## The density of GaIn2P3 (I-4m2) as a function of biaxial strain in the (110) plane

The aim here is to find the biaxial strain in the (110) plane at which the density of GaIn2P3 (I-4m2) reaches 4.758 g/cm³, within 0.007 g/cm³. The calculations use PBEsol in VASP. The settings available for the runs were -3, -2, -1 and 0 %, and no others.

Starting with 0 %, we get 4.612 g/cm³. The value so far is too low. Since stretching a crystal usually lowers its density, the next setting should lie on the side that corrects this, so we try -1 %, which gives 4.657 g/cm³. A linear estimate from the last two runs puts the target near -3.2 %, so we run at -3 %, the closest setting available, and get 4.755 g/cm³. Since the result now agrees with the target within the tolerance, no further runs are needed.